## Search of films that contain aluminium for a crystal of given work function

Using PBE in GPAW 26.7.0, I calculate the work function of one candidate at a time, looking among 12 films that contain aluminium for a value of 4.64 eV within 0.02 eV. Earlier calculations give the mean nearest-neighbour distance of each candidate:

```
candidate,crystal structure,film,mean nearest-neighbour distance (Å)
Al2Ni(001),Immm,12.0 Å,2.5630
TaAlNiRu(110),P4mm,6.4 Å,2.5549
Al4CuIr(100),I422,12.2 Å,2.5120
NbMn2Al(110),Heusler,6.4 Å,2.5780
AlPt(001),P2_13,9.8 Å,2.5649
Li3Al2(0001),R-3m,18.8 Å,2.7130
Al2NiCu(110),P4/mmm,6.2 Å,2.4985
AlCuPt(010),Ima2,13.1 Å,2.4320
Al3NiPt(11-20),P3m1,8.3 Å,2.4721
AlIn(101),P4/mmm,10.3 Å,2.9212
Al3Pt2(0001),P-3m1,5.2 Å,2.5687
Al2Ga(001),C2/m,4.7 Å,2.8672
```

Within films that contain aluminium, earlier results link a larger mean nearest-neighbour distance to a smaller work function in most cases. I let this steer the search.

I start with Al2Ni(001), which gives 4.11 eV. The result is below the target. Next is AlCuPt(010), whose mean nearest-neighbour distance is smaller at 2.4320 Å. It gives 4.68 eV. Fitting a straight line to the last two results gives a mean nearest-neighbour distance of about 2.4412 Å. The nearest candidate left is Al3NiPt(11-20), at 2.4721 Å, which gives 4.68 eV. The result is above the target. Next is Al2NiCu(110), whose mean nearest-neighbour distance is larger at 2.4985 Å. It gives 4.64 eV. This crystal meets the target, which ends the search after four runs.